The density is to be calculated, candidate by candidate, for 9 crystals of two elements until one matches 4.20 g/cm³ within 0.30 g/cm³. All runs use PBE in VASP 6.6.1. The following table gives the known mean atomic mass of every candidate.

| candidate | mean atomic mass (u) |
|---|---|
| FeMo (P4/nmm) | 75.90 |
| Na2F (CdI2 type) | 21.66 |
| LaIr5 (P6/mmm) | 183.34 |
| SnC (wurtzite) | 65.36 |
| HfNb (R-3m) | 135.70 |
| CaSn (Cmcm) | 79.39 |
| Al3Pt (P4/mmm) | 69.01 |
| Al4Sn (I4/mmm) | 45.33 |
| MnTe (I-4m2) | 91.27 |

Guided by earlier results for crystals of two elements, in which the density is mostly higher where the mean atomic mass is higher, the search proceeds accordingly.

The first candidate is HfNb, with a density of 11.05 g/cm³.

To lower the result, the search moves to a lower mean atomic mass with Al3Pt (69.01 u), which gives 7.30 g/cm³.

Too high: the next candidate needs a lower mean atomic mass. Al4Sn, at 45.33 u, yields 3.94 g/cm³.

This is the crystal sought, and the search ends after three runs.